The goal is a Debye temperature of 191.74 K, within 3.00 K, among 13 crystals that contain mercury. We calculate candidates one by one with PET-OMAD-S in UPET. The table lists the mean atomic mass of each candidate, which is already known.

```
candidate         structure  mean atomic mass (u)
Hg2GeSe4               Aem2                112.81
Cd2HgSeS2              P3m1                 94.75
HgPd5                  P3m1                122.12
Zn2CdHgP2BrCl            Cm                 77.63
K4HgP2                 R-3m                 59.85
HgCdTe2                 R3m                142.05
Cd3HgS4                  Cm                 83.26
Zn4Cd2Hg2P4Br3Cl       Fmm2                 80.41
ZnHg5SeS5                P2                108.97
Zn2CdHgS4              P3m1                 71.50
Hg4Se3S               P-4m2                133.92
Hg2TeSe               P-4m2                151.94
Hg5Se2S3              I-4m2                125.71
```

Among crystals that contain mercury, a higher mean atomic mass mostly goes with a lower Debye temperature, according to earlier results. This guides which candidate we try. We begin with ZnHg5SeS5 and obtain a Debye temperature of 175.55 K. This is too low, so we move to a crystal with a lower mean atomic mass: Cd2HgSeS2, with 94.75 u. It gives 179.83 K. We need a higher result, so we take Cd3HgS4, with a lower mean atomic mass of 83.26 u. The calculation gives 193.60 K. This crystal matches the target of 191.74 K, and the search ends.